Target: a mean nearest-neighbour distance of 2.5280 Å, within 0.0400 Å. Candidates: 17 crystals of space group P3m1. Method: PBE in Quantum ESPRESSO, one crystal per run.

The table below gives the known mean atomic mass of each candidate.

| candidate | mean atomic mass (u) |
|---|---|
| ScGa2B3N6 | 25 |
| ZrSi3O8 | 25 |
| TiTaNbN3 | 61 |
| InSbSe2 | 99 |
| La2YScO6 | 51 |
| Ga3SbAs2 | 80 |
| GaInBN3 | 40 |
| GaBiAsP | 96 |
| Si3Ge4Pb | 73 |
| In3Sb2P | 103 |
| LaFeO3 | 49 |
| Ga2PN | 46 |
| MgCd2Te3 | 105 |
| Mg3ZnO4 | 25 |
| ScBiO3 | 60 |
| TiSiC2 | 25 |
| WMoCO | 77 |

Earlier results for crystals of space group P3m1 show that those with a higher mean atomic mass mostly have a larger mean nearest-neighbour distance. We use this to guide the choice of the next candidate. First up is WMoCO, with a calculated mean nearest-neighbour distance of 2.0157 Å. That is below the target, so the next candidate should have a higher mean atomic mass: MgCd2Te3, whose mean atomic mass is 105 u. It gives 2.8442 Å. A straight line through the last two results suggests a mean atomic mass near 94 u. GaBiAsP, at 96 u, is the nearest remaining candidate and yields 2.5503 Å. This is close enough to the target, and the search among the candidates ends here after three runs.